The aim is to find the pressure at which the mean nearest-neighbour distance of HgTe (zinc blende) reaches 2.733 Å, within 0.004 Å, using SCAN calculations in GPAW. We can run the calculations at 0, 1, 2 and 4 GPa, and at no other settings.

The first run, at 0 GPa, gives 2.808 Å.

Our value at this stage is too high, and pressure usually brings the atoms closer together. The next setting is therefore 2 GPa, with a result of 2.768 Å.

Using a straight line through the two latest results gives about 3.7 GPa, and the run at 4 GPa, the nearest setting, gives 2.735 Å.

With this result inside the tolerance, no further runs are needed.

All of the runs mentioned above appear in the following table, in the order they were carried out.

| pressure (GPa) | mean nearest-neighbour distance (Å) |
|---|---|
| 0 | 2.808 |
| 2 | 2.768 |
| 4 | 2.735 |